Finding the strain along [0001] under uniaxial stress that gives Al2Ga3As4P (R3m) a chosen transverse strain

The goal here is to find the strain along [0001] under uniaxial stress at which Al2Ga3As4P (R3m) has a transverse strain of 0.257 %, within 0.050 %. We answer this with GFN1-xTB, using tblite 0.8.0. The set of allowed settings is limited to -2, -1, +1 and +2 %.

A first calculation at +2 % yields -0.441 %. At this point the value is too low. It is known that a crystal that is stretched in one direction usually shrinks across it, so the search moves to +1 %. The result there is -0.231 %.

The last two runs define a straight line, which crosses the target at about -1.3 %. At -1 %, the nearest available setting, the result is 0.242 %. Since this is close enough to 0.257 %, the search is complete.